This report covers a search for the pressure that gives CdCoO3 (P4/mmm) a lattice parameter c of 3.82 Å within 0.01 Å, based on PBEsol calculations in VASP. Runs can only be made at the following settings: 0, 2, 4, 6 and 8 GPa.

The first run, at 0 GPa, gives 3.94 Å. The result so far is too high, and pressure usually shortens the lattice parameters. On that basis the search continues with 4 GPa, which returns 3.87 Å. The last two runs, joined by a straight line, point to roughly 6.9 GPa. Run at 6 GPa: 3.85 Å. A straight line through the two latest points meets the target near 9.0 GPa, so 8 GPa is chosen. Result: 3.82 Å. This meets the target: at 8 GPa the value is 3.82 Å, after four runs.

Below is the complete list of runs, in the order in which they were performed.

\begin{tabular}{lr}
\hline
pressure (GPa) & c (Å) \\
\hline
0 & 3.94 \\
4 & 3.87 \\
6 & 3.85 \\
8 & 3.82 \\
\hline
\end{tabular}